Among 12 crystals that contain silicon, one with a band gap of 4.3 eV, to within 0.1 eV, is sought. Each candidate is calculated in turn with RPBE+D3 in GPAW. All calculations use crystal structures relaxed previously with PBE. The mean atomic mass is already known for each candidate:

```
candidate          mean atomic mass (u)
SnSiO4 (P2_1)                      35.1
SiGeO4 (P2_1)                      27.5
MgSiO3 (R32)                       20.1
MgZnSiGeN4 (P1)                    30.8
SiGe2SnO8 (P1)                     35.0
Si2CO6 (C222)                      18.2
Si3N4 (P6_3/m)                     20.0
SiC (P3m1)                         20.0
SiC (zinc blende)                  20.0
Mg2SiGeO6 (R3)                     24.5
Si3N4 (P31c)                       20.0
KLaSi4 (Pmmm)                      48.4
```

For crystals that contain silicon, earlier results link the mean atomic mass to the band gap: where the mean atomic mass is higher, the band gap is mostly smaller. The choice of candidates follows this.

A first calculation for Si2CO6 yields 6.2 eV. The result exceeds the target. SiGeO4, whose mean atomic mass is higher at 27.5 u, follows and gives 4.1 eV. A linear estimate from the last two results gives a mean atomic mass of about 26.6 u. Of the remaining candidates, Mg2SiGeO6 (24.5 u) is closest. It yields 3.4 eV. Mg2SiGeO6 goes against the rule of thumb and moves away from the target. Other factors than the mean atomic mass play a part, and the search goes on. Since the value is below the target, Si3N4 (P6_3/m) is chosen for its lower mean atomic mass of 20.0 u. Its result is 4.3 eV. This crystal satisfies the target, and no further candidates are needed.